Which of the crystals of space group P-4 has the wanted minimum direct gap?

Which of 9 crystals of space group P-4 has a minimum direct gap of 2.2 eV, within 0.1 eV? We calculate the minimum direct gap for one candidate at a time with PBEsol in Quantum ESPRESSO 7.5. Earlier calculations give the mean nearest-neighbour distance of each candidate, as listed below.

```
candidate   mean nearest-neighbour distance (Å)
AlGa3In4N8                                 1.99
Al2CuAgCl8                                 2.20
TaNb2VO10                                  1.78
Y2CuAgCl8                                  2.43
Sc2CuAgCl8                                 2.33
In2CuAgCl8                                 2.35
Si3GeO8                                    1.64
ScGaP2O8                                   1.60
ScGaN2O8                                   1.47
```

For crystals of space group P-4, a larger mean nearest-neighbour distance has mostly gone along with a smaller minimum direct gap in earlier results. That trend guides which candidate to try.

Our first calculation, for Si3GeO8, yields 5.2 eV.

With the result above the target, we try In2CuAgCl8, whose mean nearest-neighbour distance of 2.35 Å is larger. Its result is 1.3 eV.

The last two results, joined by a straight line, suggest a mean nearest-neighbour distance of about 2.19 Å. The closest remaining match is Al2CuAgCl8, with 2.20 Å, giving 2.5 eV.

A linear estimate through the two most recent results gives a mean nearest-neighbour distance of about 2.24 Å. Of the candidates still available, Sc2CuAgCl8 lies nearest at 2.33 Å, and its result is 2.3 eV.

With 2.3 eV, Sc2CuAgCl8 reaches the target of 2.2 eV, after four runs.